Which of 10 gold-doped crystals that contain palladium has a substitution energy of -0.50 eV, within 0.07 eV? We calculate the substitution energy with PBEsol in VASP 6.6.1, one candidate at a time. From earlier calculations, the candidates have the following distances to the site's neighbours:

| candidate | crystal structure | defect | mean distance to neighbours (Å) |
|---|---|---|---|
| Pd6Si2Ge | P-62m | Au-doped, cell of 27 atoms | 2.782 |
| ZnPdP4 | Pc | Au-doped, cell of 24 atoms | 2.586 |
| TiPd2 | I4/mmm | Au-doped, cell of 27 atoms | 2.893 |
| SrPd2Ge2 | I4/mmm | Au-doped, cell of 25 atoms | 2.574 |
| CoPdSi4 | P4/mmm | Au-doped, cell of 24 atoms | 2.542 |
| NiPd2PtSi2 | P-4m2 | Au-doped, cell of 24 atoms | 2.675 |
| SrGa2CdPd | Cmme | Au-doped, cell of 30 atoms | 2.898 |
| Ga5Pd | I4/mcm | Au-doped, cell of 24 atoms | 2.712 |
| LaCu4Pd | R3m | Au-doped, cell of 24 atoms | 2.814 |
| NaPd3 | I4/mmm | Au-doped, cell of 32 atoms | 2.812 |

The choice follows a trend seen in earlier results for gold-doped crystals that contain palladium. Those with a larger distance to the site's neighbours mostly have a lower substitution energy.

For Au-doped Ga5Pd, the first candidate, the calculation gives 1.19 eV.

That is too high, so the next candidate has a larger distance to the site's neighbours: Au-doped SrGa2CdPd, at 2.898 Å. It gives -0.46 eV.

This crystal is the one the search looks for, and the search ends after two runs.